# Crystals of space group P4mm that contain silver screened by Fermi velocity

Our candidates are 10 crystals of space group P4mm that contain silver. The goal is a Fermi velocity of 1.031 ×10⁵ m/s, within 0.100 ×10⁵ m/s. Each calculation uses PBEsol in VASP and covers one crystal.

Here is the volume per atom of each candidate, as found in earlier calculations.

```
candidate	volume per atom (Å³)
Sc2CuAg	18.31
Nb2CuAg	16.14
CuAgIrRu	13.92
PrLuZnAg	22.18
AlNiCuAg	12.99
FeNiAgPb	15.75
Al2CoAg	14.05
CoCuAg2	13.82
TiCuAgW	14.96
PrScZnAg	20.77
```

Earlier results give us a rule of thumb for crystals of space group P4mm that contain silver. When the volume per atom is larger, the Fermi velocity is mostly lower. This guides which candidate we try.

1. First candidate: Sc2CuAg. Its Fermi velocity is 1.682 ×10⁵ m/s.
2. We are above the target. So we look for a larger volume per atom. PrScZnAg, at 20.77 Å³, gives 1.043 ×10⁵ m/s.

The search is over after two runs: this crystal is the one we were looking for.